A formation energy of -2.258 eV/atom is wanted, within 0.080 eV/atom. The candidates are 12 crystals of space group R3c. Each is calculated in turn, with PBE in VASP 6.6.1.

For each candidate, the mean atomic mass is known in advance. The values are as follows.

<table>
<tr><th>candidate</th><th>mean atomic mass (u)</th></tr>
<tr><td>K3SbTe4</td><td>93.7</td></tr>
<tr><td>GaBiO3</td><td>65.3</td></tr>
<tr><td>NiBiO3</td><td>63.1</td></tr>
<tr><td>ZnSnO3</td><td>46.4</td></tr>
<tr><td>GaInTe3</td><td>113.5</td></tr>
<tr><td>ZnGeO3</td><td>37.2</td></tr>
<tr><td>MgTiO3</td><td>24.0</td></tr>
<tr><td>VRuO3</td><td>40.0</td></tr>
<tr><td>LuGaO3</td><td>58.5</td></tr>
<tr><td>TiCrSe3</td><td>67.4</td></tr>
<tr><td>ZnSiO3</td><td>28.3</td></tr>
<tr><td>VIrO3</td><td>58.2</td></tr>
</table>

The choice is guided by earlier results for crystals of space group R3c. In these, a higher mean atomic mass mostly went with a higher formation energy.

1. The first choice is TiCrSe3, with a result of -0.782 eV/atom.
2. Too high a value is found. Next comes MgTiO3, whose mean atomic mass is lower, at 24.0 u. The result is -2.963 eV/atom.
3. By a linear estimate, a mean atomic mass of about 38.0 u is needed. The closest remaining candidate is ZnGeO3 (37.2 u). The result is -1.476 eV/atom.
4. A linear estimate points to a mean atomic mass of about 30.3 u. Among the remaining crystals, ZnSiO3 is closest (28.3 u). For it, -2.008 eV/atom is found.

The search ends without a match. From the results so far and the search rule, the wanted crystal should have a mean atomic mass between 24.0 u and 28.3 u. No untried candidate falls in this range. The closest result was obtained for ZnSiO3, at -2.008 eV/atom.